I wanted to find the pressure at which H5C7 (P2_1) had a band gap of 2.503 eV, to within 0.020 eV, and ran r2SCAN+D3(BJ) calculations in GPAW to find it. The set of settings open to calculation was 0, 1.5, 3 and 6 GPa, and nothing else.

Starting at 0 GPa, I got 2.987 eV. The result from the first run, made at an end setting, was too high. Because no setting existed past that end, the search could only continue in one direction, and 1.5 GPa gave 2.821 eV.

A straight line through the last two runs reached the target at about 4.4 GPa. The nearest available setting was 3 GPa, which gave 2.711 eV. The last two runs, joined by a straight line, pointed to about 5.8 GPa. The closest setting I could use was 6 GPa, and it gave 2.516 eV. The result was within the tolerance, which ended the search after four runs.

All runs mentioned so far are collected below in the order they were carried out.

```
pressure (GPa)  band gap (eV)
0                       2.987
1.5                     2.821
3                       2.711
6                       2.516
```